**Biaxial strain in the (0001) plane needed for a given volume per atom in SnPbTeSe (R3m)**

The question here is at which biaxial strain in the (0001) plane the volume per atom of SnPbTeSe (R3m) reaches 30.7 Å³, within 0.1 Å³. It is answered with TPSS calculations in VASP 6.6.1. For this question the available runs cover -3.6, -2.4, -1.2 and 0 % only.

The first run, at 0 %, gives 31.1 Å³.

Given that stretching a crystal usually gives it more volume, a result that is too high calls for a move toward -2.4 %. The run there gives 30.4 Å³.

By a linear estimate from the last two runs, the target should lie near -1.4 %. Using the closest available setting, -1.2 %, gives 30.7 Å³.

This result lies within the tolerance, and the search ends.